The task: find, among 13 crystals of space group P3m1 that contain nitrogen, a crystal whose maximum zone-centre phonon frequency without LO shift is 688.87 cm⁻¹ within 20.00 cm⁻¹. We run PBEsol in VASP, one candidate at a time.

For each candidate, the volume per atom is already known from earlier calculations, as listed here.

```
candidate  volume per atom (Å³)
GaBAsN                   12.709
Al2GaBN4                  9.602
Hf2NbC2N                 11.569
NbGaN2                   12.341
ScIn2BN4                 12.979
In2PN                    20.133
Al3PN2                   13.222
Al3SbAsN                 19.827
MgSiN2                   10.867
Al2InBN4                 10.530
AlInB2N4                  9.234
Al5InN6                  11.259
ScAlB2N4                  8.994
```

In earlier results for crystals of space group P3m1 that contain nitrogen, the maximum zone-centre phonon frequency without LO shift was mostly lower where the volume per atom was larger. This tells us which candidate to try next. First up is Al2InBN4, which gives 1140.20 cm⁻¹. Since that is too high, we choose Al3SbAsN, with a larger volume per atom of 19.827 Å³, and obtain 655.26 cm⁻¹. The result falls short, so we pick Al3PN2, whose volume per atom is smaller at 13.222 Å³. We get 701.33 cm⁻¹. So this crystal is the one we were looking for.